## Searching among crystals of space group R3m for a given band gap

To find a band gap of 3.126 eV, within 0.060 eV, among 10 crystals of space group R3m, we calculate the band gap of single candidates in turn, with PBE+D3 in SIESTA. The crystal structures used here had been relaxed beforehand with PBEsol. The following table gives the mean atomic mass of all candidates, known before the search begins.

```
candidate     mean atomic mass (u)
AlBN2                        16.45
AlGa4Sb5                     91.47
Zn4HgTe2Se2S                 90.73
MgZn3HgS5                    58.13
ZnGeN2                       41.51
Ga3In2N5                     50.88
In5BiSb4                    127.01
Zn4HgTe2Se3                  95.42
Zn2TeSe                      84.33
Ga5AsP4                      54.74
```

For crystals of space group R3m, earlier results suggest that mean atomic mass and band gap mostly move in opposite directions. A candidate with a higher mean atomic mass is therefore likely to have a smaller band gap, and we choose accordingly.

The search opens with MgZn3HgS5. Its band gap is 1.208 eV.

The value lies below the target. Moving to a lower mean atomic mass, we calculate AlBN2, whose mean atomic mass is 16.45 u, and get 3.152 eV.

This value is within the tolerance, so this crystal is the one we wanted.